**Candidates among crystals of space group R3m for a specified effective electron mass**

The aim is to find, among 8 crystals of space group R3m, a crystal with an effective electron mass of 0.095 mₑ, to within 0.020 mₑ. Each candidate is calculated in turn with WC in SIESTA 5.4.2. Before these calculations, all structures were relaxed with r2SCAN. Earlier calculations supply the following band gaps for the candidates.

```
candidate   band gap (eV)
ScGe3H3O6             1.9
Al2GaIn2P5            1.1
MgScGaO4              3.2
ZnIn4P4S              0.6
ScGe3H3S6             1.1
MgZn4Te5              1.3
Zn5Te4Se              0.8
Al2Ga2InN5            1.1
```

I rely on a trend from earlier results for crystals of space group R3m: those whose band gap is larger mostly have an effective electron mass that is larger.

1. I start with MgScGaO4, which gives 0.413 mₑ.
2. That is too high, so I turn to a crystal with a smaller band gap: ScGe3H3O6, at 1.9 eV. It gives 0.858 mₑ.
3. For ScGe3H3O6, the value went the wrong way, which shows that the band gap is only part of the picture. To bring the value down, a crystal with a smaller band gap is needed. Zn5Te4Se, with a band gap of 0.8 eV, gives 0.094 mₑ.

That puts it within the tolerance of the target, so this is the crystal sought, found after three runs.